Our goal here is a mean nearest-neighbour distance of 1.7843 Å for Si3GeSn2N8 (Pm), within 0.0008 Å. We vary the biaxial strain in the (010) plane and calculate each setting with PET-OMat-S in UPET 0.3.1. Here the calculations cover -3, -2, -1 and 0 % and no other settings.

At -1 %, our first calculation gives 1.7939 Å.

Right now we are too high. Here the physics helps: stretching a crystal usually moves its atoms apart. That points us to -2 %, which gives 1.7887 Å.

A straight line through the last two runs hits the target at about -2.8 %. The nearest setting we can use is -3 %, and it gives 1.7840 Å.

That falls inside the tolerance around the target, and we are done after three runs.